**Search over the biaxial strain in the (11-20) plane for a target mean nearest-neighbour distance of K2TaNbO6 (R3m)**

The aim is a mean nearest-neighbour distance of 2.0634 Å for K2TaNbO6 (R3m), within 0.0020 Å. The biaxial strain in the (11-20) plane required is searched for with SevenNet-l3i5 in SevenNet 0.13.0. No settings other than -4.5, -3, -1.5 and 0 % were considered in the runs.

The first calculation, at -1.5 %, results in 2.1066 Å.

So far the value is too high. -3 % is tried next, since stretching a crystal usually moves its atoms apart. It gives 2.0881 Å.

Linear estimation from the last two results gives about -5.0 %. At -4.5 %, the nearest setting available, 2.0637 Å is obtained.

This result lies within the tolerance, so no further runs are made.